The question is this. At what thickness of a film with (100) faces does the surface energy of TiTaS2 (Imm2) reach 1.505 J/m², within 0.002 J/m²? We answer it with PBE calculations in VASP 6.6.1. Only a fixed set of settings is allowed: 4.9, 6.6, 8.2 and 9.8 Å.

At 9.8 Å, the starting point, the value is 1.525 J/m².

Starting at an extreme setting gave a value that was too high. Only one direction is now open. The next run uses 8.2 Å and returns 1.504 J/m².

That is close enough to 1.505 J/m². The search stops after two runs.